The goal is the biaxial strain in the (001) plane at which Ba2TiSnO6 (P4/mmm) has a density of 6.678 g/cm³, to within 0.009 g/cm³. Each run uses PBEsol in VASP. Runs are possible only at -0.5, 0, +0.5 and +1 %.

A first calculation at 0 % gives 6.659 g/cm³.

The value so far is too low. Since stretching a crystal usually lowers its density, the next setting is -0.5 %. It gives 6.704 g/cm³.

Between -0.5 % and 0 % there is no further setting to try. Their results enclose 6.678 g/cm³ but lie outside the tolerance. 0 % comes closest, with 6.659 g/cm³. Interpolating gives roughly -0.21 %.